We want to find the biaxial strain in the (0001) plane at which AlInAsP (P3m1) has a band gap of 1.07 eV, allowing a tolerance of 0.01 eV. The calculations use PBEsol in VASP 6.6.1. The available settings for this search are -0.75, 0, +0.75 and +1.5 %, so the answer has to be taken from these alone.

The first run, at 0 %, gives 1.17 eV. That result is too high. To see which direction lowers it, a second run is made at +0.75 %, giving 1.13 eV. Drawing a straight line through the two most recent points gives roughly +1.87 % for the target. The closest setting we can use is +1.5 %, and it yields 1.08 eV. This is within the tolerance of the target, so the search ends here.